## Finding the pressure for a target volume per atom in Sn4TeSeS2 (Pm)

The goal is a volume per atom of 24.78 Å³ for Sn4TeSeS2 (Pm), within 0.20 Å³. The setting varied is the pressure. Calculations use PET-OMAD-S in UPET. Only the settings 0, 1.5, 3 and 6 GPa are available for runs.

The first run is at 0 GPa. It gives 26.22 Å³.

The current value is too high. It is known that pressure lowers the volume per atom. The search therefore moves to 3 GPa, which gives 24.39 Å³.

The results at 0 GPa and 3 GPa bracket the target. The next run therefore uses 1.5 GPa, which lies between them. It gives 25.20 Å³.

No available setting meets the tolerance. The neighbouring settings 1.5 GPa and 3 GPa give results on either side of 24.78 Å³. Of the two, 3 GPa comes closest, with 24.39 Å³. Linear interpolation places the target near 2.3 GPa.